Tuning the mean nearest-neighbour distance of GaP (zinc blende) by biaxial strain in the (110) plane

For GaP (zinc blende), we search for the biaxial strain in the (110) plane that gives a mean nearest-neighbour distance of 2.345 Å within 0.002 Å. The runs use LDA in CP2K 2026.2. Calculations are available only at -2, -1, 0, +1 and +2 %.

The search begins at 0 %, with a result of 2.339 Å. Because stretching a crystal usually moves its atoms apart, a result that is too low points to +1 %. That setting gives 2.346 Å.

This is within the tolerance of the target, so the search stops. An interpolation between the runs places exactly 2.345 Å at about +0.86 %.